Problem: find the biaxial strain in the (0001) plane for which the volume per atom of Zn2SeS (P3m1) equals 20.94 Å³ within a tolerance of 0.07 Å³. Calculations use PBE in VASP 6.6.1. Consider only -4.5, -3, -1.5 and 0 %, since runs at any other setting are not possible here.

At 0 %, the calculation yields 21.88 Å³. The value so far is too high. Since stretching a crystal usually gives it more volume, the next setting is -1.5 %. It gives 21.42 Å³. Drawing a straight line through the last two results puts the target near -3.1 %. The closest setting available is -3 %. It gives 20.95 Å³. The result is within the tolerance of the target value, so no further run is needed. The search took three runs.